This section seeks, among 13 crystals of three elements, a crystal whose refractive index at 589 nm with excitons equals 2.348 to within 0.020, with each candidate calculated in turn using HSE06+BSE as implemented in VASP. The calculations start from crystal structures that had already been relaxed with HSE06.

The table below gives the energy of the first bright exciton of the candidates, taken from earlier calculations.

```json
[
  {"candidate": "YCuO2", "structure": "P6_3/mmc", "first bright exciton (eV)": 3.5},
  {"candidate": "Li6Br3N", "structure": "P-3m1", "first bright exciton (eV)": 2.7},
  {"candidate": "YVO4", "structure": "I4_1/a", "first bright exciton (eV)": 3.9},
  {"candidate": "TaNbO5", "structure": "Cm", "first bright exciton (eV)": 3.8},
  {"candidate": "ZnCN2", "structure": "I-42d", "first bright exciton (eV)": 4.5},
  {"candidate": "Li2MoO4", "structure": "spinel", "first bright exciton (eV)": 3.5},
  {"candidate": "MgZr2O5", "structure": "Cmcm", "first bright exciton (eV)": 5.5},
  {"candidate": "BiVO4", "structure": "I4_1/amd", "first bright exciton (eV)": 3.4},
  {"candidate": "KLi7O4", "structure": "P-43m", "first bright exciton (eV)": 4.7},
  {"candidate": "Si5SnN8", "structure": "Pm", "first bright exciton (eV)": 4.1},
  {"candidate": "MgTiO3", "structure": "R-3", "first bright exciton (eV)": 4.4},
  {"candidate": "Ca3PbF8", "structure": "Pm-3m", "first bright exciton (eV)": 5.6},
  {"candidate": "TiGeO4", "structure": "I-4m2", "first bright exciton (eV)": 3.8}
]
```

For crystals of three elements, earlier results indicate that a higher energy of the first bright exciton mostly comes with a lower refractive index at 589 nm with excitons. This relation is used to direct the search.

Starting with MgTiO3, the calculation gives a refractive index at 589 nm with excitons of 2.217. The result is too low, so a candidate with a lower energy of the first bright exciton is needed, and YVO4, at 3.9 eV, gives 2.251. Because the value is below the target, YCuO2 is tried next, since its energy of the first bright exciton of 3.5 eV is lower. It returns 2.348. This crystal thus meets the target of 2.348, which concludes the search.